Among 9 crystals of space group Pmm2, I wanted one with a mean nearest-neighbour distance of 2.8093 Å, to within 0.0300 Å. The mean nearest-neighbour distance was calculated with PET-OMat-S in UPET for one candidate at a time.

I had the mean atomic mass for every candidate beforehand. Here it is:

| candidate | mean atomic mass (u) |
|---|---|
| Zn4SeS3 | 54.58 |
| ZrHf3 | 156.67 |
| NbAgIrMo | 122.24 |
| In2Co3Pd3Sb2 | 96.92 |
| Si5Ge2SnC4 | 37.70 |
| CoCuPdSn | 86.90 |
| CoPdSiGe | 66.52 |
| BaSrAl2Pt2 | 111.51 |
| ZrTiMo2N4 | 48.38 |

Earlier results for crystals of space group Pmm2 show that those with a higher mean atomic mass mostly have a larger mean nearest-neighbour distance. I used this to guide the choice.

I began with Zn4SeS3 and got 2.3739 Å. Too low. I moved to In2Co3Pd3Sb2, whose mean atomic mass is higher at 96.92 u, and got 2.5858 Å. That is too low, so next is a crystal with a higher mean atomic mass: NbAgIrMo, with 122.24 u. It gives 2.8130 Å. This is the crystal I was looking for, so the search ends here.